The target is a density of 8.37 g/cm³ for GePb2C (R3m), with a tolerance of 0.03 g/cm³. Runs with PBEsol in VASP are made at different values of the share of Pb replaced by Sn until it is met. Calculations are available only at 0, 25, 50, 75 and 100 %.

At 100 %, the first calculation gives 6.13 g/cm³. The opening run, at an outermost setting, returned a value below the target. All remaining candidates lie on one side of it. The search continues with 50 %, which gives 7.71 g/cm³.

Fitting a straight line through the last two runs suggests about 29 %. At 25 %, the nearest available setting, the value is 8.29 g/cm³. The direction was correct, but the step was too short. The search continues at 0 %, which yields 8.37 g/cm³. The target of 8.37 g/cm³ is thus met within the tolerance. The search ends after four runs.

All runs discussed so far are collected in the following table, in the order of their execution.

```
share replaced (%),density (g/cm³)
100,6.13
50,7.71
25,8.29
0,8.37
```